### The mean nearest-neighbour distance of Ca2TaAlO6 (I4/m) as a function of pressure

At which pressure does the mean nearest-neighbour distance of Ca2TaAlO6 (I4/m) come to 1.990 Å, within 0.003 Å? We answer this with LDA calculations in VASP 6.6.1. Calculations are available only at 0, 4, 8, 12 and 16 GPa.

The first run, at 12 GPa, gives 1.952 Å. The value so far is too low. Since pressure usually brings the atoms closer together, the next run used 4 GPa, which gave 1.977 Å. The linear estimate from the last two runs places the target near −0.2 GPa. We run at 0 GPa, the closest available setting, and obtain 1.991 Å. With this, the search for 1.990 Å is complete after three runs.

The following table summarizes all runs in the order in which they were carried out.

| pressure (GPa) | mean nearest-neighbour distance (Å) |
|---|---|
| 12 | 1.952 |
| 4 | 1.977 |
| 0 | 1.991 |